Objective: the pressure at which Nb2Pb4O9 (P-3m1) has an effective hole mass of 1.651 mₑ, to within 0.005 mₑ. Method: r2SCAN as implemented in VASP. Calculations are available only at the following settings: 0, 2, 4 and 8 GPa.

The first setting, 0 GPa, yields 1.538 mₑ. With the first result, obtained at the end of the range, lying below the target, the remaining candidates all lie on one side. 2 GPa follows and yields 1.601 mₑ.

Taking the last two results as linear gives about 3.6 GPa for the target. The nearest available setting is 4 GPa, with 1.637 mₑ. Since the previous step was too small, the next setting is 8 GPa, with 1.660 mₑ. The target of 1.651 mₑ falls between the results of the adjacent settings 4 GPa and 8 GPa, and neither result lies within the tolerance, so no setting qualifies. The best available is 8 GPa, giving 1.660 mₑ. Interpolating linearly gives an estimate of about 6.4 GPa.

For reference, the full set of runs is tabulated below in order of execution.

| pressure (GPa) | hole mass (mₑ) |
|---|---|
| 0 | 1.538 |
| 2 | 1.601 |
| 4 | 1.637 |
| 8 | 1.660 |